Target volume per atom of PbS (rock salt) and the corresponding pressure

The task is to find the pressure at which the volume per atom of PbS (rock salt) reaches 23.8 Å³, to within 0.1 Å³. Calculations with LDA in GPAW 26.7.0 are used to answer it. Runs are limited to 0, 1, 2, 3 and 4 GPa, and no intermediate settings are available.

At 2 GPa the result is 24.1 Å³. With the current result too high, the search moves to 4 GPa, because pressure lowers the volume per atom. The new value is 23.5 Å³. The last two runs, joined by a straight line, point to about 3.0 GPa. The run at 3 GPa, the nearest available, gives 23.8 Å³. The value falls within tolerance, which concludes the search after three runs.